**Pressure at which Mg2C3 (Pnnm) attains the wanted onset of strong absorption**

The pressure at which the onset of strong absorption of Mg2C3 (Pnnm) reaches 4.004 eV within 0.004 eV is sought. It is determined by mTASK calculations with VASP. All structures had been relaxed with HSE06 before the values were calculated. The settings available for runs are limited to 0, 3, 6 and 12 GPa.

Starting at 12 GPa, the result is 4.058 eV. A result above the target was obtained at the very first setting, which lay at one end of the range. Only one direction was therefore left open, and 6 GPa was run next, giving 4.022 eV.

The linear estimate based on the last two runs is 3.0 GPa. Taking the nearest available setting, 3 GPa, yields 4.003 eV. With this, 4.004 eV is matched within the tolerance after three runs, and the search is closed.